Which share of Ga replaced by In brings the formation energy of AlGa5P6 (Pm) to -0.456 eV/atom? We accept results within 0.008 eV/atom. Each run is done with UPET 0.3.1 at the PET-OMat-S level. Runs are only possible at 0, 40, 60, 80 and 100 %.

Starting point: 100 %. This gives -0.289 eV/atom. The opening run used one end of the settings. Its value is above what we want. Only the settings on one side can help now. With 80 %, the result is -0.313 eV/atom. The direction was right, but the step was too small. The next run is at 60 %, and it gives -0.343 eV/atom. We moved in the right direction but fell short. So we go on to 40 %. The result is -0.373 eV/atom. Right direction, too short a step. A run at 0 % gives -0.456 eV/atom. That is close enough to -0.456 eV/atom. We stop after five runs.